Runs with rev-vdW-DF2 in VASP determine the pressure at which ReMoTe4 (P-6m2) has a lattice parameter a of 3.5419 Å, within 0.0080 Å. Runs are possible at 0, 2, 4 and 6 GPa only.

At 0 GPa, the first calculation gives 3.5935 Å. So far the result is too high, and pressure usually shortens the lattice parameters. The next run therefore uses 4 GPa and yields 3.4873 Å. A straight line through the two latest results meets the target near 1.9 GPa. The closest available setting is 2 GPa, which gives 3.5392 Å. The run at 2 GPa meets the target of 3.5419 Å with 3.5392 Å, after three runs in all.